The substitution energy of indium-doped crystals and the search for a set value

The task: find, among 10 indium-doped crystals, one with a substitution energy of 2.241 eV, to within 0.090 eV. Each candidate is calculated separately with PBEsol in VASP. From earlier calculations, the distance to the site's neighbours of each candidate is known:

| candidate | crystal structure | defect | mean distance to neighbours (Å) |
|---|---|---|---|
| SiGe | Imm2 | In-doped, cell of 30 atoms | 2.561 |
| Sr2HfSnO6 | I4/m | In-doped, cell of 40 atoms | 2.124 |
| Si5Sn3 | Amm2 | In-doped, cell of 32 atoms | 2.636 |
| Zn3Al2S6 | R3 | In-doped, cell of 33 atoms | 2.612 |
| Li3Mg3Ag2 | Amm2 | In-doped, cell of 32 atoms | 2.967 |
| Hf3Sn3N8 | R-3m | In-doped, cell of 28 atoms | 2.273 |
| ZnCdSn2O6 | R3 | In-doped, cell of 40 atoms | 2.180 |
| Ti3Sb | Pm-3n | In-doped, cell of 32 atoms | 2.906 |
| SnPb3S4 | Cmmm | In-doped, cell of 32 atoms | 2.921 |
| Tl | hcp | In-doped, cell of 36 atoms | 3.417 |

We use a trend from earlier results. In indium-doped crystals, the substitution energy is mostly lower when the distance to the site's neighbours is larger. First candidate: In-doped Si5Sn3. Result: 0.200 eV. Below the target. Next candidate: In-doped Sr2HfSnO6, with a smaller distance to the site's neighbours of 2.124 Å. Result: 2.708 eV. A straight line through the last two results puts the target at a distance to the site's neighbours of about 2.219 Å. Of the remaining candidates, In-doped ZnCdSn2O6 comes nearest (2.180 Å). It gives 2.220 eV. That matches the target. The search stops here.